Which of 14 crystals that contain selenium has a Fermi velocity of 3.7 ×10⁵ m/s, within 0.1 ×10⁵ m/s? We calculate the Fermi velocity for one candidate at a time, with PBE+D3(BJ) in the unnamed plane-wave code.

Here is the mean nearest-neighbour distance of each candidate, as known from earlier calculations.

| candidate | structure | mean nearest-neighbour distance (Å) |
|---|---|---|
| TiSe2 | CdI2 type | 2.540 |
| NbSe2 | CdI2 type | 2.597 |
| HgSe | NiAs type | 2.876 |
| Ni2TeSe | P4mm | 2.397 |
| ZrTeSe | P3m1 | 2.749 |
| Cu2TeSe | Pmm2 | 2.482 |
| TiTeSe | P3m1 | 2.607 |
| InSe | zinc blende | 2.817 |
| TaSeS | P3m1 | 2.510 |
| HfSe2 | fluorite | 2.812 |
| SnTeSe | R3m | 2.926 |
| MgSe2 | I4/mmm | 2.639 |
| NbSeS | R3m | 2.507 |
| RuSe2 | CdI2 type | 2.482 |

The choice follows a trend from earlier results for crystals that contain selenium: a larger mean nearest-neighbour distance mostly comes with a higher Fermi velocity.

Candidate one is ZrTeSe. The calculation gives 4.2 ×10⁵ m/s. Too high. MgSe2 has a smaller mean nearest-neighbour distance, 2.639 Å. Its result is 4.4 ×10⁵ m/s. MgSe2 breaks the rule of thumb. Its result moves away from the target. The mean nearest-neighbour distance alone does not decide. We continue. We need a lower value, so we move to a smaller mean nearest-neighbour distance. TiSe2 has 2.540 Å and gives 4.2 ×10⁵ m/s. We need a lower value, so we move to a smaller mean nearest-neighbour distance. Cu2TeSe has 2.482 Å and gives 5.3 ×10⁵ m/s. Against expectation, Cu2TeSe takes us further from the target. Other factors besides the mean nearest-neighbour distance matter. We keep searching. We need a lower value, so we move to a smaller mean nearest-neighbour distance. Ni2TeSe has 2.397 Å and gives 3.6 ×10⁵ m/s. So this crystal is the one we want. The search ends.